At which pressure does the density of Al2SiO5 (P-1) reach 3.72 g/cm³, within 0.01 g/cm³? Calculations with PET-OMAD-S in UPET answer this. Calculations can be done at 0, 1.5, 3 and 4.5 GPa and at no other setting.

The first value, obtained at 3 GPa, is 3.70 g/cm³. It is known that pressure raises the density. With the current value too low, the search continues at 4.5 GPa, which yields 3.73 g/cm³. This agrees with 3.72 g/cm³ to within the tolerance, and the search is complete.